This search asks which biaxial strain in the (0001) plane gives GaIn3Se3S (P3m1) a mean nearest-neighbour distance of 2.560 Å, with a tolerance of 0.003 Å. The answer comes from a series of calculations with PBE+D3(BJ) in VASP 6.6.1. Only -3, -1.5, 0, +1.5 and +3 % are available as settings for the runs, and any answer must be chosen from among them.

We begin with a first run at 0 %, which gives 2.586 Å.

Since the result so far is too high and since stretching a crystal usually moves its atoms apart, the sensible next step is -3 %. Running it gives 2.559 Å.

This is close enough to 2.560 Å to count as a match, so no further runs are needed. In total we made two runs.